To find which of 11 films with (11-20) faces reached an ionisation energy of 5.1 eV, within 0.1 eV, candidates were calculated singly with r2SCAN+rVV10 in VASP. The structures used here had first been relaxed with r2SCAN. The band gap of the candidates had been calculated before, and the values appear in the table below.

```
candidate       crystal structure             film  band gap (eV)
SiGe2C(11-20)                P3m1            3.5 Å          0.190
CsLuS2(11-20)                R-3m            7.9 Å          2.844
Al2GaN3(11-20)              P-3m1            8.7 Å          0.860
Ge3Sn(11-20)                  R3m  6.3 Å, H-capped          1.298
KInS2(11-20)                 R-3m            7.8 Å          2.920
AlBSbN(11-20)                P3m1            6.8 Å          0.592
Hg2TeSe(11-20)                R3m            9.1 Å          0.869
CsClO3(11-20)                 R3m           12.7 Å          5.821
MgCdSe2(11-20)                R3m           10.8 Å          2.306
In2SbP(11-20)                P3m1            8.9 Å          1.319
MgSiO3(11-20)                 R3c            7.3 Å          4.290
```

Earlier results for films with (11-20) faces showed that those with a larger band gap mostly had a higher ionisation energy, and this guided the choice.

The search began with MgCdSe2(11-20), which gave 6.2 eV. That was too high, so the next candidate had a smaller band gap: AlBSbN(11-20), with 0.592 eV. It gave 4.5 eV. A linear estimate from the last two results pointed to a band gap of roughly 1.197 eV. The closest candidate left was Ge3Sn(11-20) (1.298 eV), which gave 4.7 eV. The value was too low, pointing to a larger band gap. The next candidate, In2SbP(11-20) with 1.319 eV, gave 5.2 eV. The match was close enough to 5.1 eV, and the search among the crystals ended with this one.